Using rVV10 in VASP 6.6.1, we calculate the minimum direct gap of 14 crystals that contain titanium one after the other until one reaches 2.27 eV within 0.09 eV. The table below lists the formation energy for every candidate, taken from earlier calculations.

\begin{tabular}{lrr}
\hline
candidate & structure & formation energy (eV/atom) \\
\hline
TiPBr & P3m1 & -0.94 \\
TiSnPb2O6 & P4mm & -2.04 \\
TiSi2O6 & C2 & -2.96 \\
HfTiS6 & Pm & -1.23 \\
HfTiO6 & Pm & -2.45 \\
TiSn3Se3S5 & P3m1 & -0.60 \\
Ti2SiGeO8 & I-4m2 & -2.66 \\
Hf3TiSe3S5 & P3m1 & -1.48 \\
BaTiO3 & cubic perovskite & -3.36 \\
Ca2TiSnO6 & P4mm & -2.81 \\
HfTiN2F2 & P-4m2 & -2.24 \\
Zr3TiSe3S5 & P3m1 & -1.47 \\
HfTi2Ge3O9 & P4mm & -2.44 \\
PbTiO3 & cubic perovskite & -2.54 \\
\hline
\end{tabular}

The choice of the next candidate follows a trend seen in earlier results for crystals that contain titanium: a higher formation energy mostly comes with a smaller minimum direct gap.

A first calculation, for TiPBr, returns 1.27 eV. Too low a value calls for a lower formation energy. With -1.48 eV/atom, Hf3TiSe3S5 fits, and its calculation yields 0.28 eV. Contrary to the rule of thumb, Hf3TiSe3S5 takes us further from the target. The formation energy alone does not decide the outcome, and the search goes on. We are below the target and move to TiSi2O6, whose formation energy of -2.96 eV/atom is lower. This gives 4.26 eV. The last two results, joined by a straight line, point to a formation energy of about -2.22 eV/atom. Of the candidates left, HfTiN2F2 (-2.24 eV/atom) comes closest, and its calculation returns 2.30 eV. With this crystal the search reaches its goal. It takes four runs in all.